# Searching among crystals of space group Ima2 for a given shear modulus

Which of 13 crystals of space group Ima2 has a shear modulus of 105.57 GPa, within 4.00 GPa? To find out, the shear modulus is calculated with MACE-MPA-0 in MACE 0.3.16 for one candidate at a time.

The table that follows lists the mean nearest-neighbour distance of each candidate, taken from earlier calculations.

| candidate | mean nearest-neighbour distance (Å) |
|---|---|
| Hf2TeS3 | 2.602 |
| TiTaSi | 2.598 |
| Al2PN | 2.032 |
| GaAlSb2 | 2.684 |
| MgZn2HgO4 | 2.011 |
| GaTlAsP | 2.489 |
| Cs2SiAsP | 2.806 |
| K2MnPI | 2.874 |
| CoPdB | 2.164 |
| FeNiB | 2.131 |
| NbAg3Te3Se | 2.654 |
| BaSrI2O | 2.873 |
| Ta2NbC3 | 2.148 |

Earlier results for crystals of space group Ima2 show that those with a larger mean nearest-neighbour distance mostly have a lower shear modulus. This trend guides the choice of candidates.

1. We begin with BaSrI2O, which gives 9.11 GPa.
2. Since the value falls short of the target, the search moves to FeNiB, whose mean nearest-neighbour distance of 2.131 Å is smaller. Its result is 118.91 GPa.
3. A linear estimate from the two latest results places the target near a mean nearest-neighbour distance of 2.221 Å. Among the remaining candidates, CoPdB (2.164 Å) is closest, and its result is 53.98 GPa.
4. This is too low, so a crystal with a smaller mean nearest-neighbour distance comes next: Ta2NbC3, with 2.148 Å. It gives 56.62 GPa.

No further candidate remains whose mean nearest-neighbour distance lies between 2.131 Å and 2.148 Å, the range in which the results so far and the rule of the search locate a crystal with 105.57 GPa. The best approach to it was made by FeNiB, at 118.91 GPa, and the search is concluded.